At which strain along [0001] under uniaxial stress does Y2C (R-3m) have a Drude plasma energy of 2.703 eV? A deviation of up to 0.009 eV is accepted. The search uses PBEsol calculations run in the unnamed plane-wave code. Runs are possible only at the following settings: -3, -1.5, 0, +1.5 and +3 %.

The first setting is 0 %. It yields 2.591 eV.

The value is too low. A single run cannot show the direction. So a second run is made at -1.5 %, giving 2.581 eV.

Turning around, the next run is at +1.5 %. The result is 2.622 eV.

The last step went the right way but not far enough. The next run is at +3 %, further on. It gives 2.702 eV.

This matches the target of 2.703 eV closely enough. The search ends.